**Searching films that contain aluminium for a given work function**

The aim is a crystal with a work function of 4.455 eV, within 0.060 eV, chosen from 13 films that contain aluminium. Candidates are calculated one by one with PBE in GPAW 26.7.0.

The table below lists the mean nearest-neighbour distance of every candidate, taken from earlier calculations.

```
candidate,crystal structure,film,mean nearest-neighbour distance (Å)
Ba2AlAs(010),Amm2,7.6 Å,3.02
Al2Cu(110),antifluorite,10.2 Å,2.51
LaCeAl2Si2(010),Imm2,4.3 Å,2.65
Al5Ni(100),C2/m,20.0 Å,2.62
AlGa(100),Aem2,13.7 Å,2.57
TiAl3Ni(001),–,"10 Å, Ni at the surface",2.52
AlGa3Au4(001),–,"13 Å, Al at the surface",2.63
TiAl6Mo(010),C2/m,9.5 Å,2.67
Lu2Al2InAs(010),Amm2,4.2 Å,2.82
Zr3Hf2Al(11-20),–,"10 Å, Al at the surface",3.00
AlBAs2(11-20),R3m,5.6 Å,2.16
Li5Al9Pb6(100),–,"10 Å, Pb at the surface",2.77
AlCu(001),–,"7 Å, Al at the surface",2.53
```

Earlier results tell me that, for films that contain aluminium, the work function mostly goes down when the mean nearest-neighbour distance goes up. This guides which candidate I try next.

To begin, I calculate AlBAs2(11-20) and obtain a work function of 4.989 eV. Too high, then. I move to Al2Cu(110), whose mean nearest-neighbour distance is larger at 2.51 Å, and get 4.512 eV. That meets the target 4.455 eV within the tolerance, so the search ends with this crystal.